The question here is at which thickness of a film with (111) faces the surface energy of Al3Rh (Cu3Au type) reaches 0.81 J/m², within 0.01 J/m². We answer it with PBEsol calculations in GPAW. Runs can be done at 4.4, 6.7, 8.9 and 11.1 Å, but not at any setting in between or beyond.

Our starting point is 4.4 Å, which gives 1.02 J/m². The first run used the setting at one end of the range, and its value came out too high. That leaves only settings on one side, so the next run uses 6.7 Å. It gives 0.93 J/m². Still short of the target in the same direction, we continue to 8.9 Å, which gives 0.86 J/m². We are getting closer but are not there yet. A run further on, at 11.1 Å, gives 0.81 J/m². That is close enough to the target of 0.81 J/m², so the search ends after four runs.